This workflow looks for the share of Li replaced by Na that brings the volume per atom of Li2Se (antifluorite) to 24.9 Å³, allowing a deviation of 0.4 Å³, and answers the question with LDA calculations in SIESTA. No runs can be made between the listed settings, which are 0, 12.5, 50, 87.5 and 100 %.

A first calculation at 50 % yields 21.3 Å³. The value lies below the target. Since one run alone does not reveal the direction, a second run is made at 0 %, which gives 17.0 Å³. From the last two points, a linear estimate places the target at roughly 92 %. The run at 87.5 %, the closest setting on offer, returns 23.8 Å³. Continuing in the same direction, which proved correct but insufficient, the run at 100 % yields 24.7 Å³. With this, the target of 24.9 Å³ is met within the tolerance, and no further runs are needed.